Target work function within a set of films with (10-10) faces that contain antimony

This section searches 9 films with (10-10) faces that contain antimony for one with a work function of 3.14 eV within 0.02 eV. Each candidate's work function is calculated in turn with PBEsol, using GPAW 26.7.0.

The candidates and their mean nearest-neighbour distance, as obtained in earlier calculations, are tabulated below.

```
candidate          crystal structure                     film  mean nearest-neighbour distance (Å)
CrPtBiSb(10-10)                    –   7 Å, Bi at the surface                               2.6989
CrPtSb2(10-10)                 P-3m1                    3.6 Å                               2.6570
Mn3Sb2As(10-10)                    –  10 Å, As at the surface                               2.5977
Mn3Sb2P(10-10)                     –   10 Å, P at the surface                               2.5617
CrPtSbP(10-10)                     –    7 Å, P at the surface                               2.5500
Mn3BiSb2(10-10)                    –  10 Å, Bi at the surface                               2.6867
Na2Li4InSb(10-10)               R-3m                    6.9 Å                               2.8295
CrPtSbAs(10-10)                    –   7 Å, As at the surface                               2.6110
MnSb(10-10)                        –  10 Å, Sb at the surface                               2.6613
```

Previous results show a tendency, within films with (10-10) faces that contain antimony, for a larger mean nearest-neighbour distance to go with a smaller work function. This informs the order in which candidates are examined. The search starts with CrPtSb2(10-10), which gives 4.83 eV. Since the result is above the target, Na2Li4InSb(10-10) is chosen next for its larger mean nearest-neighbour distance of 2.8295 Å. Its result is 3.13 eV. This meets the target of 3.14 eV to within tolerance, and the search among the crystals ends.